The aim is to identify, among 12 crystals that contain cadmium, a crystal whose effective electron mass is 0.494 mₑ within 0.020 mₑ. Candidates are calculated sequentially with PBE, using CP2K. Geometries were taken from a prior relaxation with PBEsol. Earlier calculations give the following values of band gap for the candidates.

| candidate | band gap (eV) |
|---|---|
| CdGeP2 (I-42d) | 0.90 |
| Sc4ZnCdO8 (F-43m) | 3.14 |
| MgZnCd2F8 (Immm) | 3.47 |
| Zn3CdHgS5 (R3m) | 0.76 |
| HfCdSi2O7 (C2) | 3.80 |
| MnCd2S3 (Imm2) | 0.60 |
| Mg2ZnCdW4O16 (C2) | 3.14 |
| ZnCd6Te6S (Cm) | 0.68 |
| Cd5Te4Se (R3m) | 0.44 |
| Mg5CdO6 (C2/m) | 2.96 |
| ZnCd2S3 (C2) | 1.37 |
| CdS (P6_3mc) | 1.15 |

Earlier results for crystals that contain cadmium show that those with a larger band gap mostly have a larger effective electron mass. This guides the choice of candidates.

1. The first calculation, for Zn3CdHgS5, gives 0.125 mₑ.
2. As the result lies below the target, ZnCd2S3 is chosen next for its larger band gap of 1.37 eV. It yields 0.140 mₑ.
3. With the value too low, the next choice is Mg5CdO6, whose band gap of 2.96 eV is larger. The calculation gives 0.326 mₑ.
4. The result is too low. The next candidate therefore has a larger band gap: MgZnCd2F8, at 3.47 eV, which gives 0.461 mₑ.
5. The last two results, taken on a straight line, reach the target at a band gap of approximately 3.59 eV. The candidate closest to this value is HfCdSi2O7 (3.80 eV), for which the result is 0.488 mₑ.

The value is within the tolerance of the target, so this is the crystal that was looked for, and five runs were needed.